Suppose we need the mean nearest-neighbour distance of Ni2SiGe (Pmc2_1) to be 2.2899 Å, within 0.0007 Å. We find the biaxial strain in the (001) plane that achieves this by calculating with PET-MAD-S 1.6 in UPET at one setting after another. The available settings are -3, -1.5, 0, +1.5 and +3 %. Any answer therefore has to be one of these values.

The first run, at 0 %, gives 2.2938 Å. The result so far is too high. Since stretching a crystal usually moves its atoms apart, the next setting should lie on the side that corrects this, so we ran −3 %, which gave 2.2878 Å.

Drawing a straight line through the last two results, we expect the target near −2.0 %. We take the closest setting we can, −1.5 %, and get 2.2895 Å. The value is within the tolerance, which completes the search after three runs.